# Finding the share of Zr replaced by Ti that gives Zr3HfO8 (I-42m) a chosen lattice parameter a

At what share of Zr replaced by Ti does the lattice parameter a of Zr3HfO8 (I-42m) come to 4.94 Å, within 0.01 Å? I answered this with PBEsol calculations in SIESTA. The calculations were limited to the settings 0, 33.3, 66.7 and 100 %. Any answer therefore refers to one of these values rather than to a point in between.

The search began with a run at 0 %, giving 5.07 Å. The first run used the setting at one end of the available range, and the value it gave was too high. This meant that only the settings on one side of it were left to try, so the next run used 66.7 %, which gave 4.94 Å. This is within the tolerance, so the search ended here.